For BaSrHf2O6 (P4/mmm), the goal is a band gap of 3.379 eV, with a tolerance of 0.020 eV. The setting to vary is the shear strain between [001] and [110], and each run is an LDA calculation in SIESTA. These calculations start from structures that had already been relaxed with r2SCAN. The available runs cover 0, +2.25, +4.5 and +6.75 % and nothing in between.

Starting from +6.75 %, the calculation gives 3.116 eV.
With the first run at an extreme setting already falling short, the search can move in one direction only. It continues with +4.5 % and obtains 3.252 eV.
A straight line through the last two runs reaches the target at about +2.4 %. The nearest available setting is +2.25 %, which gives 3.376 eV.
This result falls inside the tolerance, and the search stops here.